**Finding the share of Zr replaced by Hf at which ZrSiGe (F222) has the lattice parameter a we want**

Take ZrSiGe (F222). We change its share of Zr replaced by Hf until the lattice parameter a is 5.1165 Å, within 0.0030 Å. The calculations are PBEsol, done in VASP. There are runs at 0, 25, 50, 75 and 100 %. Those are the only settings we can use.

We start at 75 %. The result is 5.0911 Å. The result is too low. We need a second point to see the trend. At 25 % we get 5.1180 Å. This is close enough to 5.1165 Å. We are done, after two runs.